Calculations with PBEsol in Quantum ESPRESSO 7.5 were used to determine the pressure at which the lattice parameter c of CsPbI2Br (P4/mmm) reaches 5.748 Å, within 0.010 Å. No settings other than 0, 1, 2 and 4 GPa were considered in the calculations.

A first run is made at 0 GPa. It gives 5.835 Å. The next run used 1 GPa, which gave 5.749 Å. This setting was chosen on the side indicated by physics, since pressure usually shortens the lattice parameters and the preceding value was too high. The deviation from the target is within the tolerance. The search was therefore closed.